Of 10 crystals that contain antimony, which reaches a band gap of 3.0 eV (tolerance 0.1 eV)? Each candidate is calculated in turn with PBEsol in the unnamed plane-wave code.

Each candidate's mean atomic mass is already available:

```
candidate           mean atomic mass (u)
SmCoSbF (P4/nmm)                      88
SrZn2Sb2 (P-3m1)                      92
LaAuSb2 (P4/nmm)                     145
AlGa2InSb2AsP (Cm)                    79
Ge2Sb (P2)                            89
Al3GaSbAs2P (Cm)                      57
Al5GaSb6 (P3m1)                       78
Ga5InSb6 (P3m1)                       99
AlSbO3 (R3m)                          39
AlGa4SbP4 (Cm)                        55
```

Among crystals that contain antimony, those with a higher mean atomic mass have mostly had a smaller band gap in earlier results. The choice follows this trend.

Run 1: Al5GaSb6. Result 0.7 eV.

Since the value is below the target, AlSbO3 follows, with its lower mean atomic mass of 39 u. It gives 3.0 eV.

That matches the target within tolerance. The search ends with this crystal.